The maximum zone-centre phonon frequency without LO shift of crystals of three elements and the choice of a suitable crystal

From 10 crystals of three elements, a crystal is to be identified whose maximum zone-centre phonon frequency without LO shift is 312 cm⁻¹, within 20 cm⁻¹. The maximum zone-centre phonon frequency without LO shift is obtained one candidate at a time from MACE-MPA-0 calculations in MACE.

The values of mean nearest-neighbour distance from earlier calculations are collected in the following table.

```
candidate,structure,mean nearest-neighbour distance (Å)
Ta2Co9W,R3m,2.494
AgPbI3,Cmcm,3.142
NiIrGe,Amm2,2.380
Zr2HfS6,I4/mmm,2.702
Sn5Se2S3,Imm2,2.705
Co3NiRu3,R3m,2.536
Al2CO,P-4m2,1.933
CoNiCu,Cm,2.465
Fe2Ni3Pt3,Pmmm,2.602
ZrGeO3,Pnma,2.082
```

Among crystals of three elements, the maximum zone-centre phonon frequency without LO shift has in earlier results mostly fallen as the mean nearest-neighbour distance rises, and the search is guided accordingly. The search begins with Co3NiRu3. Its maximum zone-centre phonon frequency without LO shift is calculated to be 235 cm⁻¹. Since the value is too low, a candidate with a smaller mean nearest-neighbour distance is chosen, namely NiIrGe (2.380 Å). The calculation gives 283 cm⁻¹. The value is too low. Taking ZrGeO3 next, whose mean nearest-neighbour distance is 2.082 Å and thus smaller, gives 606 cm⁻¹. The search therefore ends without a match. On the evidence of the results so far and the rule that guided the search, the wanted crystal should have a mean nearest-neighbour distance between 2.082 Å and 2.380 Å, yet none of the untried candidates falls within that interval. The closest value obtained was that of NiIrGe, at 283 cm⁻¹.